### A crystal with the wanted surface energy among films that contain magnesium

The task is to find, among 11 films that contain magnesium, one with a surface energy of 1.18 J/m² within 0.03 J/m². The surface energy is calculated with r2SCAN in VASP, candidate by candidate. For each candidate, the mean nearest-neighbour distance from earlier calculations is listed below.

\begin{tabular}{lrrr}
\hline
candidate & crystal structure & film & mean nearest-neighbour distance (Å) \\
\hline
MgCdAsCl(11-20) & P3m1 & 6.6 Å & 2.4884 \\
Mg3P2(111) & Pn-3m & 13.9 Å & 2.5432 \\
Mg2Ge3O8(100) & C2/m & 9.7 Å & 1.8833 \\
BaMgC2O6(11-20) & R-3m & 5.0 Å & 1.4932 \\
MgHgTe2(11-20) & R3m & 4.6 Å & 2.7382 \\
Mg3Zn2CdTe6(10-10) & P31m & 20.1 Å & 2.6915 \\
MgCdSe2(11-20) & R-3m & 5.9 Å & 2.7025 \\
MgHg2Te3(100) & I-4m2 & 9.2 Å & 2.7734 \\
MgZn2O3(010) & Imm2 & 14.5 Å & 1.9377 \\
Mg4Ni3(001) & C2/m & 10.7 Å & 2.4619 \\
LiMgAs(110) & half-Heusler & 8.8 Å & 2.6028 \\
\hline
\end{tabular}

For films that contain magnesium, earlier results link a larger mean nearest-neighbour distance mostly to a lower surface energy. The next candidate is chosen accordingly. The first candidate is LiMgAs(110), with a surface energy of 0.75 J/m². Since the value is too low, we pick MgZn2O3(010), whose mean nearest-neighbour distance is smaller at 1.9377 Å. The result is 1.18 J/m². With the target, 1.18 J/m², met, this is the crystal sought. The search ends after two runs.